Screening crystals that contain tellurium by maximum zone-centre phonon frequency without LO shift

Here the search runs over 12 crystals that contain tellurium. The aim is a maximum zone-centre phonon frequency without LO shift of 272 cm⁻¹, within 10 cm⁻¹, and each candidate is calculated separately with r2SCAN+D3(BJ)-ATM in the unnamed code.

We begin from the volume per atom of the candidates, available from earlier calculations and listed below.

| candidate | structure | volume per atom (Å³) |
|---|---|---|
| MgTe | wurtzite | 33.320 |
| ZnTe | zinc blende | 28.165 |
| WTeSe | P6_3mc | 23.126 |
| Mg3ZnTe4 | P-43m | 31.998 |
| Ga3InTeSe3 | P3m1 | 27.408 |
| InTe | P6_3/mmc | 36.330 |
| TaCuAg2Te4 | P-42m | 29.962 |
| ZnCdTe2 | P-4m2 | 31.331 |
| La4Te3N2 | Pnnm | 29.890 |
| Te2H16C11 | P-1 | 10.396 |
| Mo4Te3Se5 | Pm | 22.766 |
| Zn2CdTe3 | I-4m2 | 30.267 |

For crystals that contain tellurium, previous results indicate that the volume per atom and the maximum zone-centre phonon frequency without LO shift tend to move in opposite directions, those with a larger volume per atom mostly having a lower maximum zone-centre phonon frequency without LO shift. We use this to pick candidates.

For La4Te3N2, the first candidate, the calculation gives a maximum zone-centre phonon frequency without LO shift of 494 cm⁻¹.

The result lies above the target. We therefore turn to a crystal with a larger volume per atom, namely Mg3ZnTe4 (31.998 Å³), and obtain 280 cm⁻¹.

The result meets the target of 272 cm⁻¹ within the tolerance, and this crystal is the one sought.